## Which of the crystals that contain oxygen has the maximum zone-centre phonon frequency without LO shift we need

The question for this entry: which of 10 crystals that contain oxygen has a maximum zone-centre phonon frequency without LO shift of 731.0 cm⁻¹, within 20.0 cm⁻¹? We calculate the maximum zone-centre phonon frequency without LO shift with AM05 in VASP, one candidate at a time.

For each candidate, the mean nearest-neighbour distance is known from earlier calculations and is given in the following table.

```
candidate	structure	mean nearest-neighbour distance (Å)
TiSiO4	F-43m	1.66
WO3	ReO3 type	1.90
Bi2SeO2	I4/mmm	2.51
Li2O	antifluorite	2.00
ZrSiO4	I4_1/amd	1.72
Ca2TiSnO6	P4/mmm	2.10
SrPbO3	cubic perovskite	2.31
MgO2	Pa-3	1.68
ZrSiO4	F-43m	1.68
BPO4	I-4	1.48
```

To pick candidates we lean on earlier results for crystals that contain oxygen: those with a larger mean nearest-neighbour distance mostly have a lower maximum zone-centre phonon frequency without LO shift. The first candidate is BPO4. Its maximum zone-centre phonon frequency without LO shift comes out as 1109.0 cm⁻¹. Too high. The next candidate is Li2O, with a larger mean nearest-neighbour distance of 2.00 Å, and it gives 527.6 cm⁻¹. A straight line through the last two results puts the target at a mean nearest-neighbour distance of about 1.82 Å. Of the candidates left, WO3 comes nearest (1.90 Å), and it gives 573.7 cm⁻¹. A linear estimate from the last two results points to a mean nearest-neighbour distance of about 1.56 Å. The closest remaining candidate is TiSiO4, at 1.66 Å. It gives 1070.1 cm⁻¹. From the two latest results, a straight line gives a mean nearest-neighbour distance of roughly 1.82 Å. Among those left, ZrSiO4 (I4_1/amd) is nearest with 1.72 Å, and its result is 997.1 cm⁻¹. This search ended without a match. Going by the results so far and the rule that guided the search, the crystal we want should have a mean nearest-neighbour distance between 1.72 Å and 1.90 Å, but none of the candidates we have not yet tried falls in that range. The closest we came was WO3, at 573.7 cm⁻¹.